Among 16 crystals of space group C2, we looked for one with a band gap of 3.71 eV, within 0.10 eV. The band gap was calculated with r2SCAN in VASP, candidate by candidate.

Each candidate had a mean nearest-neighbour distance from previous calculations. These values are listed below.

```
candidate	mean nearest-neighbour distance (Å)
AlGa3Ag4Te8	2.68
Al2Ga3Sb5	2.66
Zn2Cu4SiGeS8	2.23
Cd2Ge2Bi2AsP	2.54
Y3Sc3Ta2O14	2.05
Mg2Ge2SbAs2P	2.45
Al2GaIn5Te8	2.77
V4Pd5Pt3	2.66
Zn6Te5Se	2.57
Al2Ga2SbAs2P	2.44
HfTiSi2Ge2	2.62
MgCdSi4Sn2O12	1.74
ZrSnO4	1.94
Fe2Se2S	2.30
MgCu2GeSe2S2	2.32
Cd4GeSn3As8	2.57
```

Earlier results for crystals of space group C2 showed a pattern. Those with a larger mean nearest-neighbour distance mostly had a smaller band gap. This guided the choice.

We started with V4Pd5Pt3. It gave 0.00 eV. This was too low. We picked ZrSnO4, with a smaller mean nearest-neighbour distance of 1.94 Å. The result was 3.27 eV. A linear estimate placed the target at a mean nearest-neighbour distance of about 1.84 Å. Among the remaining crystals, MgCdSi4Sn2O12 was closest at 1.74 Å. It came out at 3.72 eV. The crystal matched the target. We stopped here.